AgBiO3 (R-3): density against strain along [0001] under uniaxial stress

For AgBiO3 (R-3), the density is to be brought to 8.400 g/cm³ within 0.008 g/cm³ by choosing the strain along [0001] under uniaxial stress. Runs use PBEsol in the unnamed code. The choice is restricted to 0, +1.2, +2.4 and +3.6 %.

A first run is made at +2.4 %. It gives 8.297 g/cm³. 0 % is tried next because the value so far is too low and stretching a crystal usually lowers its density. The result is 8.398 g/cm³. This is close enough, and the search ends.